At which biaxial strain in the (0001) plane would the minimum direct gap of WMoTe2Se2 (P3m1) come to 1.06 eV, within 0.03 eV? We answered this with LDA runs in Quantum ESPRESSO. All structures had first been relaxed with rev-vdW-DF2. The search was limited to the settings for which runs were possible, namely -1.5, 0, +1.5 and +3 %.

A first run at 0 % gave 1.12 eV.
As the value was too high and the direction unclear, we made a second run at −1.5 %. The result was 1.27 eV.
The previous step led away from the target, so +1.5 % came next. It gave 0.99 eV.
No available setting reached the target of 1.06 eV within the tolerance. It lay between the results for the neighbouring settings 0 % and +1.5 %, of which 0 % was closer at 1.12 eV. Drawing a straight line between the two gave about +0.7 %.